One candidate at a time, PBEsol calculations in the unnamed plane-wave code give the density of 11 crystals that contain aluminium, with the aim of reaching 4.40 g/cm³ within 0.20 g/cm³. The mean atomic mass of each candidate is already known and is listed below.

| candidate | mean atomic mass (u) |
|---|---|
| NbAlW (P-6m2) | 101.2 |
| AlGa5As6 (R3) | 68.8 |
| Al3Rh2Ru (P4/mmm) | 64.6 |
| Sc3AlN4 (Amm2) | 27.2 |
| Ba2Al3InO8 (P3) | 42.7 |
| AlIn4Sb2P3 (R3m) | 82.3 |
| Al2SiGeO7 (Cm) | 24.2 |
| NaAlO2 (R-3m) | 20.5 |
| Al3Ga2SbAs4 (R3m) | 64.2 |
| TaAl2Cu (P4/mmm) | 74.6 |
| AlIn2Sb3 (C222_1) | 103.7 |

Among crystals that contain aluminium, a higher mean atomic mass has mostly gone with a higher density in earlier results, and the search uses this as a guide. AlGa5As6 is calculated first. Its density is 5.04 g/cm³. With the value too high, a candidate with a lower mean atomic mass follows. Al3Ga2SbAs4, whose mean atomic mass is 64.2 u, gives 4.46 g/cm³. The search ends here, as this crystal is the one that was looked for.